Finding a crystal with a required minimum optical phonon frequency among crystals of space group Cm

In this example we ask which of 16 crystals of space group Cm has a minimum optical phonon frequency of 276.15 cm⁻¹, within 6.00 cm⁻¹. The minimum optical phonon frequency is calculated for one candidate at a time, using PBE+D3(BJ) in VASP. Earlier calculations have already given the volume per atom of every candidate. These values are collected in the following table.

| candidate | volume per atom (Å³) |
|---|---|
| Al4Te2SeS | 26.69 |
| WMoSeS3 | 17.94 |
| Sb4Te3Se2S | 28.32 |
| GaInSeS | 23.20 |
| WMoSe2S2 | 18.60 |
| As2Se2S | 22.17 |
| BeSnS2 | 19.68 |
| MgSn5O6 | 17.24 |
| Br2Cl3F3 | 23.30 |
| As4Se3S3 | 21.72 |
| HgPBr | 28.54 |
| WMoO4 | 11.47 |
| AlInSe3 | 23.94 |
| B2PN | 9.56 |
| As4P3Br3 | 24.95 |
| ZrHf2Se3S3 | 23.03 |

Within crystals of space group Cm, earlier results show that the minimum optical phonon frequency is mostly lower when the volume per atom is larger. This observation guides the choice that follows. We begin with WMoO4. Its minimum optical phonon frequency comes out as 190.98 cm⁻¹. This is too low, so we next choose a crystal with a smaller volume per atom: B2PN, whose volume per atom is 9.56 Å³. It gives 279.54 cm⁻¹. Since the value lies within the tolerance, this is the crystal we set out to find. In total the search required two runs.